# Screening of films that contain zinc for ionisation energy

For 11 films that contain zinc, the question is which one reaches an ionisation energy of 7.758 eV within 0.100 eV. One candidate after another is calculated with HISS, using the unnamed plane-wave code. The calculations start from structures previously relaxed with HSE06. Earlier calculations give the band gap of each candidate, as listed below.

<table>
<tr><th>candidate</th><th>crystal structure</th><th>film</th><th>band gap (eV)</th></tr>
<tr><td>ZnInAsSe(11-20)</td><td>R3m</td><td>16.7 Å</td><td>1.85</td></tr>
<tr><td>ZnSiO3(11-20)</td><td>R-3</td><td>9.5 Å</td><td>5.78</td></tr>
<tr><td>ZrZnN2(11-20)</td><td>P3m1</td><td>4.9 Å</td><td>3.20</td></tr>
<tr><td>TiZnO3(10-11)</td><td>R-3</td><td>4.2 Å</td><td>5.51</td></tr>
<tr><td>ZnP2(100)</td><td>Pna2_1</td><td>4.6 Å</td><td>2.57</td></tr>
<tr><td>ZnTe(11-20)</td><td>P6_422</td><td>7.1 Å</td><td>1.55</td></tr>
<tr><td>ZnSe(11-20)</td><td>R3m</td><td>8.0 Å</td><td>3.43</td></tr>
<tr><td>ZnAlPS(11-20)</td><td>R3m</td><td>17.2 Å</td><td>3.00</td></tr>
<tr><td>TaZn2N3(100)</td><td>Cmc2_1</td><td>9.7 Å</td><td>4.00</td></tr>
<tr><td>Ba3ZnN2O(110)</td><td>P4/mmm</td><td>8.6 Å</td><td>1.73</td></tr>
<tr><td>Zn2GaNO2(100)</td><td>Cmc2_1</td><td>4.8 Å</td><td>3.75</td></tr>
</table>

For films that contain zinc, earlier results indicate that the ionisation energy is mostly higher where the band gap is larger. This trend guides the choice. The first candidate is ZnSiO3(11-20), with a calculated ionisation energy of 8.942 eV. The value is above the target. Moving to a smaller band gap, the search turns to TaZn2N3(100) (4.00 eV), which gives 6.656 eV. This is too low, so a crystal with a larger band gap comes next: TiZnO3(10-11), whose band gap is 5.51 eV. It gives 7.798 eV. The result matches the target of 7.758 eV within the tolerance, so this is the crystal that was looked for.